The task is to find, among 12 crystals of space group Pmmm that contain tin, one whose formation energy is −0.1369 eV/atom within 0.0300 eV/atom. Calculations use HSE06 in the unnamed code, one crystal at a time. For each candidate, the volume per atom from earlier calculations is as follows.

```
candidate,volume per atom (Å³)
NiCuPdSn,14.26
Co2Cu2AgAuSn2,14.85
Ni5Cu4Pd3Sn4,14.01
Ni7Cu4PdSn4,13.37
NiCu2Pd3Sn2,14.89
Ni2CuSn,13.06
Cu2AuPd6Sn3,15.89
CoNiPd4Sn2,15.21
CoCuAgSn,14.90
CuPd2Sn,15.50
NiCuPd4Sn2,15.13
NiAgPd4Sn2,15.83
```

Guide for crystals of space group Pmmm that contain tin, from earlier results: a larger volume per atom mostly comes with a lower formation energy.

Ni5Cu4Pd3Sn4 is run first and yields −0.2246 eV/atom. Below the target. A smaller volume per atom is tried with Ni7Cu4PdSn4 (13.37 Å³), which gives −0.1405 eV/atom. Target met: Ni7Cu4PdSn4 gives −0.1405 eV/atom, after two runs.